A crystal with the wanted Young's modulus among crystals that contain magnesium

The task is to find, among 16 crystals that contain magnesium, one with a Young's modulus of 149 GPa within 5 GPa. The Young's modulus is calculated with SevenNet-l3i5 in SevenNet, candidate by candidate.

The mean nearest-neighbour distance of each candidate is known from earlier calculations:

| candidate | mean nearest-neighbour distance (Å) |
|---|---|
| MgZn2Al2Si3N8 (Pm) | 1.820 |
| MgHgGeSnO6 (R3) | 2.006 |
| Mg4TiSiO8 (P3m1) | 1.835 |
| Mg2ZnCdSe4 (C2/m) | 2.739 |
| MgBeGe2As4 (I-4) | 2.376 |
| MgHf4Pt (C2/m) | 2.926 |
| RbKMg2F6 (P4/mmm) | 2.207 |
| MgZnCdO3 (P1) | 2.033 |
| Mg2TeSe (P4/nmm) | 2.717 |
| MgSnAs2 (R3m) | 2.614 |
| Mg11Co2 (I-43m) | 2.792 |
| Mg3Pb3Se2S4 (Cm) | 2.737 |
| Mg2Zn2Cd2SO5 (Cm) | 2.061 |
| Mg4ZrGeO8 (C2/m) | 1.981 |
| MgCd2Hg3Se6 (P3m1) | 2.680 |
| Mg4Zr2SiGeN8 (P1) | 1.942 |

The choice is guided by earlier results for crystals that contain magnesium: there, a larger mean nearest-neighbour distance mostly means a lower Young's modulus. Starting with MgCd2Hg3Se6, we obtain a Young's modulus of 37 GPa. Since the value is too low, we pick Mg4Zr2SiGeN8, whose mean nearest-neighbour distance is smaller at 1.942 Å. The result is 147 GPa. This crystal fits the target within tolerance, so the search stops here.